The target is a minimum optical phonon frequency of 215.79 cm⁻¹ ± 0.50 cm⁻¹ for SiO2 (rutile). The biaxial strain in the (001) plane is varied and each setting is evaluated with PBE in Quantum ESPRESSO. Calculations are available only at the following settings: -2.4, -1.2, 0, +1.2 and +2.4 %.

The first run, at 0 %, gives 221.59 cm⁻¹. Since the value is too high and its dependence on the setting is unknown, a second point at +2.4 % is calculated: 225.15 cm⁻¹. The step went the wrong way. A run on the opposite side, at -1.2 %, gives 218.85 cm⁻¹. Taking the last two results as linear gives about -2.9 % for the target. The nearest available setting is -2.4 %, with 215.89 cm⁻¹. This lies within the tolerance, and the search ends.